We want the volume per atom of InSe (P6_3/mmc) at 26.31 Å³, within 0.09 Å³. Calculations with LDA in the unnamed plane-wave code tell us which biaxial strain in the (0001) plane achieves this. We restrict the search to -4.5, -3, -1.5 and 0 %, since these are the only settings at which a run is possible.

The first run, at 0 %, gives 28.04 Å³. The last value is too high, and stretching a crystal usually gives it more volume. So we step to −1.5 %, where the calculation returns 27.49 Å³. We fit a straight line to the last two runs and read off about −4.7 %. The run at −4.5 %, nearest to that, gives 26.33 Å³. We are now within the tolerance, so no further run is needed. The search takes three runs in total.